Matching a target minimum direct gap within crystals of four elements

Which of 9 crystals of four elements has a minimum direct gap of 1.90 eV, within 0.10 eV? You calculate the minimum direct gap for one candidate at a time with r2SCAN in GPAW.

Previous calculations supply the mean nearest-neighbour distance of all candidates, listed below.

<table>
<tr><th>candidate</th><th>structure</th><th>mean nearest-neighbour distance (Å)</th></tr>
<tr><td>Zn2Hg3Te4Se</td><td>Imm2</td><td>2.66</td></tr>
<tr><td>HgPb3Se2S2</td><td>Cm</td><td>2.74</td></tr>
<tr><td>Ca2TaBiO6</td><td>C2/m</td><td>2.09</td></tr>
<tr><td>CaMg2BiAs</td><td>P3m1</td><td>2.83</td></tr>
<tr><td>SrAl2B2Se7</td><td>R32</td><td>2.12</td></tr>
<tr><td>BaSc2B2O7</td><td>R32</td><td>1.62</td></tr>
<tr><td>ZrTiSn2O6</td><td>P4/mmm</td><td>2.15</td></tr>
<tr><td>AlGa3SbP3</td><td>R3m</td><td>2.42</td></tr>
<tr><td>VIn2PO8</td><td>Amm2</td><td>1.70</td></tr>
</table>

Past results for crystals of four elements guide the search. In these crystals a larger mean nearest-neighbour distance mostly means a smaller minimum direct gap.

For VIn2PO8, the first candidate, you obtain 3.74 eV. To bring the value down, you take ZrTiSn2O6, with a larger mean nearest-neighbour distance (2.15 Å), and obtain 1.94 eV. The value is close enough to 1.90 eV, so this crystal is the answer.